**Reaching a target strain normal to the plane in SiC (wurtzite) by adjusting the biaxial strain in the (0001) plane**

The question is at which biaxial strain in the (0001) plane the strain normal to the plane of SiC (wurtzite) reaches −0.142 %, within 0.030 %. Calculations with PBEsol in VASP 6.6.1 are used to answer it. No settings other than -1.5, -0.75, +0.75 and +1.5 % can be run.

The first setting tried is +1.5 %. It gives −0.299 %. Because a crystal that is stretched in a plane usually gets thinner across it, the search can respond to a value that is too low in a definite way. It continues with −0.75 %. That run gives 0.158 %.

Fitting a straight line through the last two runs suggests about +0.73 %. At +0.75 %, the nearest available setting, the value is −0.152 %. The target of −0.142 % is thus met within the tolerance. The search ends after three runs.